At which biaxial strain in the (0001) plane does the in-plane stress of WN (WC type) reach 4.980 GPa, within 1.000 GPa? We answer this with PBE calculations in SIESTA. Runs can be performed at -1.6, -0.8, +0.8 and +1.6 %, but not at any intermediate setting.

Starting at +1.6 %, we obtain 9.282 GPa. The result so far is too high. Since more stretching needs more tensile stress, we move to -0.8 %, which gives -5.786 GPa.

Fitting a straight line to the last two runs gives about +0.91 %. Running at +0.8 %, the nearest setting, yields 4.873 GPa. This is within the tolerance, so the search ends here after three runs.